Out of 10 crystals that contain sulfur, which has a minimum direct gap of 1.61 eV, within 0.03 eV? I computed candidates one after another with PBEsol in SIESTA. Previous calculations provide the formation energy for each candidate, listed below.

| candidate | structure | formation energy (eV/atom) |
|---|---|---|
| GaAgSeS | Cc | -0.47 |
| NaLi4Ag3S4 | P-43m | -0.87 |
| Zn2SeS | I-42d | -0.75 |
| Pb8Te3Se3S2 | Pm | -0.37 |
| Zn2Hg2SnS5 | Imm2 | -0.48 |
| Zn4CdTe4S | Imm2 | -0.33 |
| ScGaCu2S4 | I-42m | -0.96 |
| KLi4Ag3S4 | P-43m | -0.81 |
| ZnSnS2 | P-4m2 | -0.37 |
| Ba2SnS3 | P-3m1 | -1.73 |

Going by past results for crystals that contain sulfur, those with a higher formation energy mostly show a smaller minimum direct gap, and the candidate is chosen accordingly.

The first candidate is Pb8Te3Se3S2, with a minimum direct gap of 0.80 eV.

Too low. A lower formation energy should help, so the next candidate is Ba2SnS3, with a formation energy of -1.73 eV/atom. It gives 1.59 eV.

So this one matches 1.61 eV, and the search ends here.